## How the pressure changes the change in volume per atom of HfTaN2 (P-6m2)

We want the change in volume per atom of HfTaN2 (P-6m2) to equal -0.824 %, within 0.100 %. The setting we vary is the pressure. Each run is a PBEsol calculation in VASP. Only the following settings can be chosen for a run: 2, 4, 6 and 8 GPa.

Our starting point is 6 GPa. There the calculation gives -1.780 %. This value is too low. One run does not tell us which way to go. So we make a second run at 4 GPa, which gives -1.206 %. From the last two runs, a linear estimate gives about 2.7 GPa. The nearest available setting is 2 GPa. It yields -0.612 %. No setting hits the target this time. The neighbours 2 GPa and 4 GPa give results on either side of -0.824 %. Neither is within the tolerance. The nearer one is 2 GPa, at -0.612 %. If we join the two results with a straight line, it reaches the target at about 2.7 GPa.